For KNiP3O9 (R3), the biaxial strain in the (11-20) plane is sought at which the in-plane stress comes to -0.6 GPa, with a tolerance of 0.1 GPa. Each run is a PBE calculation in VASP. Calculations are available only at -1.5, -0.75, +0.75 and +1.5 %.

At +1.5 %, the starting point, the value is 1.2 GPa.

So far the value is too high. It is known that more stretching needs more tensile stress. The next run accordingly used -0.75 % and obtained -0.6 GPa.

This meets the target -0.6 GPa within the tolerance, and no further run is needed.